## Which of the crystals of space group P3m1 that contain selenium has the wanted band gap

Which of 12 crystals of space group P3m1 that contain selenium has a band gap of 0.387 eV, within 0.040 eV? Candidates are calculated one by one with WC in Quantum ESPRESSO. Below, the mean nearest-neighbour distance of each candidate, taken from earlier calculations.

<table>
<tr><th>candidate</th><th>mean nearest-neighbour distance (Å)</th></tr>
<tr><td>ZnCdSeS</td><td>2.439</td></tr>
<tr><td>MgHgSe2</td><td>2.603</td></tr>
<tr><td>Zn3CdSe4</td><td>2.462</td></tr>
<tr><td>MgPbSeS</td><td>2.575</td></tr>
<tr><td>CdHgSeS</td><td>2.562</td></tr>
<tr><td>Cd6TeSe3S2</td><td>2.591</td></tr>
<tr><td>HgCdSe2</td><td>2.648</td></tr>
<tr><td>MgZnSeS</td><td>2.418</td></tr>
<tr><td>HgPbSe2</td><td>2.722</td></tr>
<tr><td>Zn2TeSe</td><td>2.490</td></tr>
<tr><td>ZnCdTeSe</td><td>2.538</td></tr>
<tr><td>Zn6TeSe3S2</td><td>2.402</td></tr>
</table>

Among crystals of space group P3m1 that contain selenium, those with a larger mean nearest-neighbour distance mostly have a smaller band gap, according to earlier results. The choice follows that.

The first candidate is Zn3CdSe4. Its band gap comes out as 0.743 eV.

The last result is above the target, so the search moves to a larger mean nearest-neighbour distance. CdHgSeS, with 2.562 Å, gives 0.000 eV.

Joining the last two results by a straight line points to a mean nearest-neighbour distance of roughly 2.510 Å. Zn2TeSe lies nearest with 2.490 Å and yields 0.397 eV.

With this result, the crystal sought is identified.